Using the share of Si replaced by Sb to bring the density of states near the Fermi level of Si4C (I-4m2) to a wanted value

Suppose we need Si4C (I-4m2) with a density of states near the Fermi level of 0.17 states/eV per atom, within 0.01 states/eV per atom. Which share of Si replaced by Sb achieves this? Calculations with rSCAN in VASP will tell. Structural relaxation was not part of these runs: it had been done before with r2SCAN. Calculations are available only at the following settings: 0, 2.5, 6.25 and 12.5 %.

Starting at 2.5 %, the calculation yields 0.08 states/eV per atom.
So far the value is below the target. A second point at 12.5 % gives 0.19 states/eV per atom.
The target lies between the results at 2.5 % and 12.5 %, so we try 6.25 %, which lies between them. It gives 0.13 states/eV per atom.
Since 6.25 % and 12.5 % are neighbours and their results straddle 0.17 states/eV per atom without either falling within the tolerance, no available setting fits. The best we can do is 12.5 %, at 0.19 states/eV per atom. Drawing a straight line between the two results, the target is reached at about 10.4 %.